The task is to determine at which biaxial strain in the (010) plane the density of La4AlCuO8 (C2/m) comes to 6.73 g/cm³ within 0.02 g/cm³. Each run is a MACE-MPA-0 calculation in MACE 0.3.16. We are restricted to the settings -2.4, -1.2, 0, +1.2 and +2.4 %, and no other runs can be performed.

Our first run is made at +1.2 %, and it gives 6.53 g/cm³. So far the value is too low. Since stretching a crystal usually lowers its density, the next setting should lie on the side that corrects this, and we therefore try -1.2 %, which gives 6.72 g/cm³. This falls within the tolerance, and with it the search ends after two runs in all.